This search looks for the share of Cd replaced by Hg at which Cd2PbTe2Se (Cm) has a formation energy of −0.363 eV/atom, within 0.010 eV/atom. Each run uses PET-MAD-S 1.6 in UPET. Runs are available only at 0, 25, 50, 75 and 100 %.

Starting at 100 %, the calculation gives −0.299 eV/atom.

The starting setting was the most extreme one available. Its value exceeded the target. Settings on the far side do not exist, so the search moved the other way. With 50 %, the value is −0.428 eV/atom.

From a straight line through the last two runs, the target lies at about 75 %. At 75 %, the nearest setting, the result is −0.361 eV/atom.

The search finished after three runs. The last result is within the tolerance.